The aim was to find which of 11 crystals that contain germanium has a minimum direct gap of 0.823 eV, within 0.100 eV. Candidates were calculated one after another using PBE in CP2K. The mean atomic mass of each candidate is already known and is listed below.

\begin{tabular}{lrr}
\hline
candidate & structure & mean atomic mass (u) \\
\hline
Si3Ge5 & P-43m & 56 \\
SiGe2SnO8 & C2 & 35 \\
HfTi2GeO8 & Pmmm & 40 \\
Si2GeSnO8 & P2/m & 31 \\
TiGeO4 & P6\_3 & 31 \\
Si3GeO8 & Pmm2 & 24 \\
Si2GePbO8 & P3 & 39 \\
Ge2SnTe3 & I4/mmm & 108 \\
Li2In2SiGe3O12 & P1 & 34 \\
GeO2 & P6\_422 & 35 \\
Sc2GeSnO7 & Cm & 36 \\
\hline
\end{tabular}

In earlier results for crystals that contain germanium, crystals whose mean atomic mass is higher mostly have a smaller minimum direct gap. We rely on this trend when selecting candidates.

1. GeO2 was calculated first and gave a minimum direct gap of 2.871 eV.
2. The last result exceeded the target. We therefore moved to a higher mean atomic mass and calculated Si3Ge5 (56 u), obtaining 0.543 eV.
3. To raise the result, the next candidate needed a lower mean atomic mass. HfTi2GeO8, with 40 u, gave 1.549 eV.

The search ended without a match. Given the results so far and the rule that guided the search, the wanted crystal should have a mean atomic mass between 40 u and 56 u. None of the untried candidates falls within this interval. The closest result was that of Si3Ge5, at 0.543 eV.